This section seeks the biaxial strain in the (100) plane that brings the band gap of AgSbCl4 (C2/m) to 1.517 eV within 0.006 eV, using a series of PBE+D3(BJ) calculations in the unnamed code. The set of settings at which calculations were possible is limited to 0, +1, +2 and +3 %.

A first run is made at 0 %, giving 1.636 eV.

A value that is too high at an extreme setting leaves only one direction open. Accordingly, +1 % was examined next, and it gave 1.591 eV.

A linear estimate from the last two runs places the target near +2.6 %. The closest setting that can be used is +3 %, and there the value is 1.516 eV.

The target is thus reached within the tolerance, and the search ends here.